## Reaching a chosen volume per atom in MgS (rock salt) by adjusting pressure

Our aim is to tune the pressure until the volume per atom of MgS (rock salt) equals 17.04 Å³ within 0.10 Å³, with every step computed using r2SCAN in the unnamed plane-wave code. In answering it, we can draw only on calculations at -2, -1, 0, 0.3, 0.7, 1.5, 3, 5, 7.5 and 10 GPa, the settings at which runs are possible.

We begin at 0 GPa, where the calculation yields 17.61 Å³. The result up to this point is too high. It is known that pressure lowers the volume per atom, so the setting has to be shifted accordingly, and with 0.7 GPa the calculation gives 17.46 Å³. The linear estimate based on the two most recent runs is about 2.66 GPa. Since 3 GPa is the nearest setting available, we calculate there and find 17.00 Å³. Since this is within the tolerance, no further runs are needed, and the search ends after three runs.